We want to find the pressure at which Si2SnO6 (C2) has a lattice parameter b of 4.9754 Å, give or take 0.0100 Å. To get there we run PET-OMat-S calculations in UPET. The settings we can run are 0, 1.5, 3 and 6 GPa, and those are the only ones available to us.

Starting at 3 GPa, we get 4.7921 Å. The value so far is too low. We know that pressure usually shortens the lattice parameters, so the next setting should be on the side this points to. That is 0 GPa, and it gives 4.9816 Å. This is close enough to 4.9754 Å, and we can stop after two runs. If we interpolate between the runs, we would hit exactly 4.9754 Å at about 0.10 GPa.